For TiNb4VN6 (Pmm2), we ask which pressure gives a mean nearest-neighbour distance of 2.112 Å, with a tolerance of 0.002 Å, and answer it with PET-OMAD-S runs in UPET 0.3.1. Runs can be performed at 0, 4, 8 and 12 GPa, but not at any intermediate setting.

Our first run is at 0 GPa and gives 2.117 Å.

The value we have is too high, and pressure usually brings the atoms closer together. This places the next run at 4 GPa, which returns 2.109 Å.

Between the neighbouring settings 0 GPa and 4 GPa the result passes through 2.112 Å, yet neither run falls within the tolerance. Of the two, 4 GPa is closer, giving 2.109 Å. Interpolating linearly, we expect the target at roughly 2.5 GPa.